Here the task is to find, among 12 crystals of space group P-6m2, a crystal with a maximum zone-centre phonon frequency without LO shift of 293 cm⁻¹, within 20 cm⁻¹. The maximum zone-centre phonon frequency without LO shift is calculated in UPET 0.3.1 with PET-OMat-S, candidate by candidate. Previous calculations provide the volume per atom for all candidates.

```json
[
  {"candidate": "In2Ag3Au3", "volume per atom (Å³)": 18.9},
  {"candidate": "Sc2MoN2O2", "volume per atom (Å³)": 12.4},
  {"candidate": "VWB4", "volume per atom (Å³)": 8.8},
  {"candidate": "NiCu2Sn", "volume per atom (Å³)": 16.1},
  {"candidate": "Ta2WCN2", "volume per atom (Å³)": 10.9},
  {"candidate": "NaYNi4Si2", "volume per atom (Å³)": 16.6},
  {"candidate": "Mn2In2N3Cl3", "volume per atom (Å³)": 16.8},
  {"candidate": "InPd4Bi", "volume per atom (Å³)": 18.1},
  {"candidate": "Ta2CrCN2", "volume per atom (Å³)": 10.3},
  {"candidate": "CdPb4S5", "volume per atom (Å³)": 31.6},
  {"candidate": "Al5W2N7", "volume per atom (Å³)": 9.4},
  {"candidate": "Sc2TlBi3", "volume per atom (Å³)": 31.3}
]
```

Earlier results for crystals of space group P-6m2 show that those with a larger volume per atom mostly have a lower maximum zone-centre phonon frequency without LO shift. This relation guides the choice among the candidates. The calculation for the first candidate, InPd4Bi, yields 172 cm⁻¹. Too low a result calls for a smaller volume per atom. The choice falls on NiCu2Sn, whose volume per atom is 16.1 Å³, and it gives 282 cm⁻¹. The result agrees with 293 cm⁻¹ within the tolerance, which identifies this crystal as the one sought.